The minimum direct gap of Cd2SiSnP4 (I-4) was calculated with VASP at the LDA level for several values of the biaxial strain in the (110) plane, until a value of 0.697 eV was reached within 0.020 eV. The structures used here were obtained from a preceding relaxation with r2SCAN. No runs are possible at settings other than -2.4, -1.2, 0, +1.2 and +2.4 %.

The first calculation, performed at 0 %, yielded 0.991 eV. A second run at -1.2 % was made to determine the direction, since the first value was too high. It yielded 1.069 eV. Since the previous change moved the result away from the target, the next run was made on the opposite side, at +1.2 %, yielding 0.890 eV. A linear estimate based on the last two results places the target near +3.8 %. The closest available setting is +2.4 %, at which 0.705 eV was obtained. This result agrees with the target within the tolerance, so that no further runs were required.